To determine at which biaxial strain in the plane normal to [001] the shortest interatomic distance of PtSe2 (CdI2 type) comes to 2.507 Å (within 0.002 Å), we performed a series of PBEsol calculations with the unnamed code. Runs can be carried out only at -3, -2, -1.5, -1, -0.5, 0, +0.5, +1, +1.5, +2, +2.5 and +3 %, with no intermediate settings.

The search starts at 0 % with a result of 2.500 Å. It is known that stretching a crystal usually moves its atoms apart. As the value reached so far is too low, the search moves to the side this points to, where +2.5 % gives 2.521 Å. From a straight line through the last two points, the target should lie at roughly +0.83 %. The run at +1 %, the nearest setting available, yields 2.508 Å. With this result inside the tolerance, the search stops, having taken three runs in total.